The question is which of 16 crystals that contain lutetium has a maximum zone-centre phonon frequency without LO shift of 680 cm⁻¹, within 20 cm⁻¹. I calculated candidates one at a time using MACE-MPA-0 in MACE.

The volume per atom of each candidate is already known from earlier calculations, and I list it in the table below.

| candidate | volume per atom (Å³) |
|---|---|
| LuNbO4 (P-4m2) | 11.3 |
| LuInSi2O7 (C2) | 12.6 |
| LuScIn2O6 (P-3m1) | 13.7 |
| Lu2Zr2O7 (Fd-3m) | 13.0 |
| Lu3Sb2S (P-3m1) | 25.1 |
| NaLuO2 (I4_1/amd) | 13.0 |
| LuAlSe3 (C2/m) | 24.2 |
| LuScO3 (P-3m1) | 11.9 |
| BaCaLuAsO6 (F-43m) | 13.1 |
| LaLuS3 (Pnma) | 24.2 |
| LuYO3 (I4/mcm) | 13.9 |
| LuSc3AlN5 (R3m) | 11.3 |
| LuScAl2O6 (I-42m) | 9.7 |
| LuSc2N3 (Immm) | 12.2 |
| LuNiPtSi2 (I4mm) | 15.9 |
| LuYAl2O6 (Fm-3m) | 10.0 |

I chose the next candidate using a trend from earlier results for crystals that contain lutetium: where the volume per atom is larger, the maximum zone-centre phonon frequency without LO shift is mostly lower.

For LuScO3, the first one I calculated, the maximum zone-centre phonon frequency without LO shift is 583 cm⁻¹.

Below the target, so I went to a smaller volume per atom. LuScAl2O6 (9.7 Å³) gives 835 cm⁻¹.

To bring the value down I chose LuSc3AlN5, with a larger volume per atom (11.3 Å³). It gives 670 cm⁻¹.

This crystal fits the target within the tolerance, and I stopped the search after three runs.